**Determination of the pressure at which AuPd5Sn2 (Amm2) attains a specified lattice parameter c**

At which pressure does the lattice parameter c of AuPd5Sn2 (Amm2) come to 9.63 Å, to within 0.01 Å? This is answered here by PBEsol calculations using VASP 6.6.1. The available settings are restricted to 0, 4, 8 and 12 GPa.

The initial run is carried out at 12 GPa and gives 9.51 Å. The current value being too low, the next setting is taken on the side indicated by the fact that pressure usually shortens the lattice parameters. At 8 GPa, 9.57 Å is found. A straight line through the last two runs reaches the target at about 4.0 GPa. The nearest available setting, 4 GPa, gives 9.63 Å. Agreement with the target within the tolerance is reached, and the search is closed, three runs having been made.